# Adjusting the strain along [001] under uniaxial stress to set the volume per atom of K2SiF6 (Fm-3m)

This search aims to find the strain along [001] under uniaxial stress at which K2SiF6 (Fm-3m) attains a volume per atom of 15.608 Å³, to within 0.010 Å³, using PBE calculations in VASP. Runs were possible at -1.6, -0.8, 0, +0.8 and +1.6 % and at no other settings, which limits the question to these points.

The first run, at +1.6 %, gives 15.757 Å³. The value so far was too high. Because stretching a crystal usually gives it more volume, the next run used 0 %, which gave 15.658 Å³. A straight line through the last two runs reaches the target at about −0.81 %. The nearest available setting is −0.8 %, which gives 15.610 Å³. This lies within the tolerance, so the search ends here.